Adjusting the volume per atom of InSe (P6_3/mmc) by varying the pressure

Our question concerns InSe (P6_3/mmc): for which pressure is its volume per atom equal to 30.9 Å³, within a tolerance of 0.4 Å³? We answer it by calculation, using the unnamed code with PBE+D3(BJ). The calculations can be carried out only at the following settings: -1, 0, 0.3, 3, 5, 7.5 and 10 GPa.

A first calculation is made at 0 GPa. The result is 29.5 Å³.

Our result is too low, and we use what is known to decide the next step. As pressure lowers the volume per atom, the appropriate setting is −1 GPa. With it we obtain 31.1 Å³.

This lies within the tolerance, and we stop the search at this point.